## The band gap of crystals that contain lanthanum: a targeted search

Which of 9 crystals that contain lanthanum has a band gap of 1.04 eV, within 0.20 eV? We answer this by calculating one candidate at a time with HSEsol in the unnamed plane-wave code. The crystal structures had been relaxed with r2SCAN before these calculations. We already know the mean atomic mass of all candidates, as listed here.

```
candidate                  mean atomic mass (u)
La2Y2Sc2O9 (P3m1)                            46
LaMnAsO (P4/nmm)                             71
LaAlO3 (cubic perovskite)                    43
LaNiBi (half-Heusler)                       136
LaScO3 (cubic perovskite)                    46
LaGaO3 (R-3c)                                51
LaMnPO (P4/nmm)                              60
La2ScAlO6 (P4/mmm)                           45
LaYGa2O6 (R32)                               46
```

For crystals that contain lanthanum, earlier results indicate that the band gap is mostly smaller when the mean atomic mass is higher. The next candidate is chosen with this in mind. Run 1: LaYGa2O6, which gives 5.57 eV. That is too high, so a crystal with a higher mean atomic mass is next: LaNiBi, with a mean atomic mass of 136 u. It gives 0.57 eV. Too low. The next candidate should have a lower mean atomic mass, so we take LaMnPO, whose mean atomic mass is 60 u. Result: 1.78 eV. The value exceeds the target. A candidate with a higher mean atomic mass is LaMnAsO (71 u), and its result is 1.71 eV. After four runs, the search comes to an end without finding the crystal. With a target of 1.04 eV, the results and the guiding rule narrow the mean atomic mass to the range from 71 u to 136 u. None of the candidates not yet computed lies inside it. The result closest to the target was that of LaNiBi, at 0.57 eV.